The question here is at which biaxial strain in the (001) plane the volume per atom of ZnTe (zinc blende) reaches 28.682 Å³, within 0.060 Å³. We answer it with r2SCAN calculations in GPAW 26.7.0. The available settings are limited to -1.5, 0, +1.5 and +3 %.

Our first try is at 0 %, which gives 28.326 Å³. Our current value is too low, and stretching a crystal usually gives it more volume. The search therefore moves to +3 %, which gives 29.067 Å³. A linear estimate from the last two runs points to about +1.4 %. The nearest setting we can use is +1.5 %, and it gives 28.710 Å³. The result falls within the tolerance, so the search is finished after three runs.